Among crystals of space group P3m1, one crystal with the wanted effective hole mass

One at a time, 14 crystals of space group P3m1 are examined with WC in FLEUR to find a crystal whose effective hole mass comes to 0.850 mₑ, within 0.040 mₑ. Relaxation of the crystal structures preceded these calculations and was carried out with PBEsol. Each candidate's band gap is known from earlier work of this kind and is shown in the following table.

```
candidate,band gap (eV)
La2YAlO6,2.8
AlGaInP3,1.0
CaHfS3,1.1
Al3Sb2As,0.4
Ga2BP3,0.7
SrHfS3,1.3
Si3PbC4,0.4
ScAl3N4,3.0
ScGaInN3,1.5
LaLuO3,4.0
GaBPN,0.4
MgPb2SeS2,0.9
LuScO3,3.5
BaHfS3,1.4
```

In crystals of space group P3m1, as earlier calculations show, a larger band gap mostly coincides with a larger effective hole mass. The search takes this tendency as its guide.

For AlGaInP3, the first crystal examined, the result is 0.245 mₑ.

Since the value is too low, the next candidate should have a larger band gap. BaHfS3, with 1.4 eV, gives 0.856 mₑ.

This is the crystal the search was meant to find, and it took two runs to reach it.